Among 9 crystals that contain lithium, we look for a density of 3.8 g/cm³, within 0.2 g/cm³, and run PW91 in VASP on one candidate at a time. Each candidate comes with a known mean atomic mass, listed below.

| candidate | structure | mean atomic mass (u) |
|---|---|---|
| LiF | rock salt | 12.97 |
| Li3Y | Fm-3m | 27.43 |
| Li2VF6 | P-31m | 19.87 |
| Li2Ag | R3m | 40.58 |
| LiMgPt4 | P-6 | 135.26 |
| Li2Au | R3m | 70.28 |
| Li3GaPbTe4 | P-43m | 89.79 |
| Li2Cu | R3m | 25.81 |
| CaLiPb2 | F-43m | 115.35 |

The choice follows a trend in earlier results for crystals that contain lithium: a higher mean atomic mass usually comes with a higher density.

For Li3GaPbTe4, the first candidate, we obtain a density of 4.7 g/cm³. Too high. The next candidate, Li2Au, has a lower mean atomic mass (70.28 u) and yields 6.7 g/cm³. Against expectation from the mean atomic mass, the value for Li2Au lies further from the target. We carry on with the search. Since the value lies above the target, we choose a lower mean atomic mass and calculate Li2Ag (40.58 u), which gives 3.8 g/cm³. The search ends with Li2Ag, at 3.8 g/cm³, after three runs.